Search for the strain along the line at right angles to a shortest lattice vector under uniaxial stress that gives Zr2TiS6 (single layer) the wanted mean nearest-neighbour distance

At which strain along the line at right angles to a shortest lattice vector under uniaxial stress does the mean nearest-neighbour distance of Zr2TiS6 (single layer) reach 2.4732 Å, within 0.0010 Å? This was determined with PBEsol calculations in GPAW. Only the settings -2.4, -1.2, 0, +1.2 and +2.4 % were accessible in the calculations.

The first run, at 0 %, gives 2.4708 Å.

It is known that stretching a crystal usually moves its atoms apart. With the current value too low, +1.2 % is chosen next and yields 2.4764 Å. The settings 0 % and +1.2 % are neighbours among those available, and the target of 2.4732 Å lies between their results. Neither result is within the tolerance, however. The closer of the two is 0 %, with 2.4708 Å, and a straight line between the two results reaches 2.4732 Å at about +0.5 %.